The task is to find, among 9 crystals of three elements, a crystal whose mean nearest-neighbour distance is 1.729 Å within 0.040 Å. Each candidate is calculated in turn with r2SCAN, using VASP.

The mean atomic mass of each candidate is already known and is given in the table below.

| candidate | mean atomic mass (u) |
|---|---|
| RuMo2N3 (P-6m2) | 55.8 |
| Pd3PtS4 (Fmmm) | 80.3 |
| InB3N4 (P-43m) | 25.4 |
| HfTi3N4 (Pm-3m) | 47.3 |
| TiMoC (R3m) | 51.9 |
| HfVN2 (P4/mmm) | 64.4 |
| LiAsH6 (R-3) | 11.0 |
| GaIn2S3 (Immm) | 65.9 |
| LiIn2Pt (Heusler) | 107.9 |

Previous results for crystals of three elements suggest that a higher mean atomic mass generally accompanies a larger mean nearest-neighbour distance. The choice of candidate is guided by this.

Starting with HfTi3N4, the calculation gives 2.164 Å. Too high, so a lower mean atomic mass is wanted. We take LiAsH6 (11.0 u), which yields 1.647 Å. Drawing a straight line through the two most recent results, we expect the target near a mean atomic mass of 16.8 u. The closest remaining candidate is InB3N4, at 25.4 u, which yields 1.711 Å. This is the crystal that meets the target of 1.729 Å, and we stop after three runs.